Step by step: screening crystals that contain nickel for their density of states near the Fermi level

Here we search 11 crystals that contain nickel for one with a density of states near the Fermi level of 1.288 states/eV per atom, with a tolerance of 0.030 states/eV per atom. Each step is an MGGAC calculation in VASP 6.6.1 for a single candidate. Before these calculations, the crystal structures had been relaxed with a different method, r2SCAN.

For every candidate, the mean atomic mass is already known. The table lists it.

| candidate | mean atomic mass (u) |
|---|---|
| AlGaNi2 (Heusler) | 53.5 |
| Co6NiPd (Pmm2) | 64.8 |
| Co6NiRh (Pmm2) | 64.4 |
| Co6NiRu (Pmm2) | 64.2 |
| Ni3Pt (Cu3Au type) | 92.8 |
| CoNi2W2Si4 (P3m1) | 72.9 |
| Nb2CoNi2Si4 (P3m1) | 52.7 |
| NiRu (P4/nmm) | 79.9 |
| CoNi2Mo2Si4 (P3m1) | 53.4 |
| V2CoNi2Si4 (P3m1) | 43.4 |
| Co6NiPt (Pmm2) | 75.9 |

Among crystals that contain nickel, earlier results show that the density of states near the Fermi level is mostly higher when the mean atomic mass is higher. This guides our choice of candidate.

1. We start with AlGaNi2. The calculation gives 0.402 states/eV per atom.
2. To bring the value up toward the target, we try NiRu, with a higher mean atomic mass of 79.9 u. The result is 1.289 states/eV per atom.

This is within the tolerance of the target, so this crystal is the one we were looking for.